Target: a minimum direct gap of 2.872 eV ± 0.030 eV for Si3Ge3N8 (P-6). The setting varied is biaxial strain in the (0001) plane, and each run is a PBE calculation in Quantum ESPRESSO. The available settings are limited to -1.5, -0.75, 0, +0.75 and +1.5 %.

The search begins at +1.5 %, which yields 2.665 eV. An undershoot at the very first run, which used the outermost setting, leaves a single direction open. Moving one step in that direction, to +0.75 %, gives 2.857 eV. This is within the tolerance of the target, so the search ends here.